For 13 crystals of space group Amm2, the mean nearest-neighbour distance is calculated with PBEsol in VASP, candidate by candidate, until one reaches 1.815 Å within 0.030 Å. Already known for every candidate is the mean atomic mass, listed here:

| candidate | mean atomic mass (u) |
|---|---|
| Zn3Ni10Si3 | 54 |
| ZrCo2SnH6 | 33 |
| Cr3Ga2Fe3 | 58 |
| NiCuBC | 36 |
| TaCu5RhMo | 87 |
| Al2B2SbP3 | 36 |
| GeSnPb2S6 | 80 |
| Nb2Mo2Si5Ge3 | 61 |
| La2Zn6GeSn2 | 89 |
| ZrHf3S8 | 74 |
| TaVWN3 | 76 |
| Hf3SnO8 | 65 |
| HfTiSi4 | 56 |

Earlier results for crystals of space group Amm2 show that those with a higher mean atomic mass mostly have a larger mean nearest-neighbour distance. The search uses this to choose the next candidate. First calculated is Zn3Ni10Si3. Its mean nearest-neighbour distance comes out as 2.348 Å. With the value too high, ZrCo2SnH6 follows, with a lower mean atomic mass of 33 u. It yields 1.719 Å. To raise the result, the search moves to a higher mean atomic mass, choosing NiCuBC (36 u). Its result is 1.825 Å. The value meets the target 1.815 Å within the tolerance, so this crystal is the result of the search.